**The pressure at which Si6GeSn (R3m) reaches a target maximum zone-centre phonon frequency without LO shift**

We look for the pressure at which the maximum zone-centre phonon frequency without LO shift of Si6GeSn (R3m) reaches 470.0 cm⁻¹ within 1.0 cm⁻¹, and answer this with PBE calculations in VASP. The available settings are 0, 1, 2 and 3 GPa, and no others.

Our first run uses 2 GPa and returns 476.9 cm⁻¹.

This lies above the target, and a single run does not show which way to go, so we make a second run at 0 GPa, which gives 463.0 cm⁻¹.

A straight line through the two latest results crosses the target near 1.0 GPa. We therefore calculate at 1 GPa, the nearest setting, and get 470.0 cm⁻¹.

This is close enough to the target of 470.0 cm⁻¹, which ends the search after three runs.